Here we have 9 crystals of three elements. We want one whose maximum zone-centre phonon frequency without LO shift is 276 cm⁻¹, give or take 10 cm⁻¹. The runs use SevenNet-l3i5 in SevenNet 0.13.0, one candidate at a time. We start from the mean atomic mass, which is known for all candidates:

```
candidate         structure  mean atomic mass (u)
FeCoPd2                Pmmm                  81.9
TiBiO3     cubic perovskite                  61.0
La3YO                 Pm-3m                 104.3
Hf2NiRu             Heusler                 129.2
CoPtSi2              Pmn2_1                  77.5
FeBiBr               Pmn2_1                 114.9
ZrGe3Sn4               P3m1                  98.0
ZnCu3O4                Pmm2                  40.0
NaZnAs               P4/nmm                  54.4
```

Earlier results hold a useful hint for crystals of three elements. Those with a higher mean atomic mass tend to have a lower maximum zone-centre phonon frequency without LO shift. So the mean atomic mass guides the search.

Our first choice is ZrGe3Sn4. The calculated maximum zone-centre phonon frequency without LO shift is 239 cm⁻¹.

The value is below the target. Next comes FeCoPd2, whose mean atomic mass is lower at 81.9 u. The result is 270 cm⁻¹.

The result is close enough to 276 cm⁻¹, and the search stops here.